This section describes a search over 10 crystals that contain lithium. The target is a band gap of 4.72 eV, with a tolerance of 0.20 eV, and each band gap is computed with HSE06@PBE in GPAW 26.7.0, one candidate at a time. All structures used here were first relaxed with PBE+D3(BJ). The mean atomic mass is known beforehand for all candidates and is given in the following table.

| candidate | mean atomic mass (u) |
|---|---|
| LiAsO2 (P3m1) | 28.46 |
| LiGaCl4 (C2/m) | 36.41 |
| LiInNCl (R3m) | 42.80 |
| LiH3CO3 (Pna2_1) | 8.75 |
| LiH2N (P-42_1m) | 5.74 |
| LiAuI4 (P2_1/c) | 118.58 |
| LiHO (P4/nmm) | 7.98 |
| LiH2N (Pccn) | 5.74 |
| LiYH2F2 (R3m) | 22.64 |
| LiBiCl4 (C2/m) | 59.62 |

In crystals that contain lithium, as earlier results show, the band gap mostly decreases as the mean atomic mass becomes higher. This served as our guide in the search.

For LiGaCl4, the first candidate, the calculated band gap is 4.46 eV. Too low, so we move to a lower mean atomic mass. The candidate LiAsO2 has 28.46 u and gives 2.56 eV. The result for LiAsO2 moved away from the target, against the rule of thumb, so the mean atomic mass is not all that counts. We continue the search. Since the value is too low, the next choice is LiH2N (Pccn), with a lower mean atomic mass of 5.74 u. Its result is 4.62 eV. LiH2N (Pccn) gives 4.62 eV and meets the target after three runs.